For Ta4CoRuMo2 (R-3m), we searched for the biaxial strain in the (0001) plane that brings the density to 14.539 g/cm³, allowing a deviation of 0.030 g/cm³, using PBEsol as implemented in VASP. Runs are available at -2, -1, 0, +1 and +2 % and at no other settings.

Our first calculation was done at 0 %. It yields 14.380 g/cm³.
The value so far is too low. Since stretching a crystal usually lowers its density, the next run moved to -2 %, which gave 14.672 g/cm³.
A straight line through the last two runs reaches the target at about -1.1 %. The nearest available setting is -1 %, which gives 14.529 g/cm³.
This is close enough to 14.539 g/cm³ to satisfy the tolerance, and the search stops at this point.

We list the complete sequence of runs below, from first to last.

| strain (%) | density (g/cm³) |
|---|---|
| 0 | 14.380 |
| -2 | 14.672 |
| -1 | 14.529 |